The candidates are 13 crystals that contain platinum, and the target is a density of states near the Fermi level of 1.079 states/eV per atom, within 0.040 states/eV per atom. Calculations with r2SCAN in VASP 6.6.1 treat them one at a time. Earlier calculations give the mean nearest-neighbour distance of each candidate, listed in the table below.

```
candidate              mean nearest-neighbour distance (Å)
LaPtSn (half-Heusler)                                 2.97
Nb3Pt3Si2GeSn (Pm)                                    2.52
Al3CoNiPt (Amm2)                                      2.50
PtSi (Pmmn)                                           2.41
GaPt (P2_13)                                          2.60
Al3Pt (R-3m)                                          2.64
Hf3Pt (Pm-3n)                                         2.76
TiPtSi2 (Pmma)                                        2.53
TaPt5 (C2/m)                                          2.74
TaPtSi2 (P4/mmm)                                      2.67
NiPtRu2Si4 (Pm)                                       2.38
MnFe2NiPt2 (P4/mmm)                                   2.60
NiPtSi2 (P4mm)                                        2.34
```

The choice is guided by earlier results for crystals that contain platinum: in these, a larger mean nearest-neighbour distance mostly comes with a higher density of states near the Fermi level.

Calculation starts with TiPtSi2, whose density of states near the Fermi level comes out at 0.455 states/eV per atom. This is too low, so a crystal with a larger mean nearest-neighbour distance is next: TaPt5, with 2.74 Å. It gives 0.626 states/eV per atom. A value that is too low calls for a larger mean nearest-neighbour distance, so LaPtSn, whose mean nearest-neighbour distance is 2.97 Å, is calculated next, giving 1.861 states/eV per atom. Following a straight line through the two latest results, the target lies at a mean nearest-neighbour distance near 2.82 Å, so Hf3Pt (2.76 Å), the nearest remaining candidate, is tried and gives 1.060 states/eV per atom. This crystal meets the target of 1.079 states/eV per atom, so the search ends after four runs.